Searching crystals of space group Pmm2 for a given maximum zone-centre phonon frequency without LO shift

Here the search is over 8 crystals of space group Pmm2 for a maximum zone-centre phonon frequency without LO shift of 131.05 cm⁻¹, allowing 10.00 cm⁻¹. The calculations are done one at a time with PBEsol in GPAW. Here is the mean nearest-neighbour distance for each candidate, taken from earlier calculations:

| candidate | mean nearest-neighbour distance (Å) |
|---|---|
| RbYSO | 2.4302 |
| RbYTeO | 2.5345 |
| GaBSbAs | 2.2812 |
| Ba2ScTaO6 | 2.1582 |
| SnPbSeS | 2.8563 |
| SrCdAsBr | 2.8250 |
| RbYSeO | 2.4616 |
| GaIn3Sb2As2 | 2.6401 |

Earlier results show that, for crystals of space group Pmm2, those with a larger mean nearest-neighbour distance mostly have a lower maximum zone-centre phonon frequency without LO shift. The choice of candidates follows this.

The first candidate is RbYTeO, with a maximum zone-centre phonon frequency without LO shift of 386.75 cm⁻¹. That is too high, so the next candidate should have a larger mean nearest-neighbour distance: SnPbSeS, with 2.8563 Å. It gives 137.86 cm⁻¹. That is within tolerance, so this crystal is the answer to the search.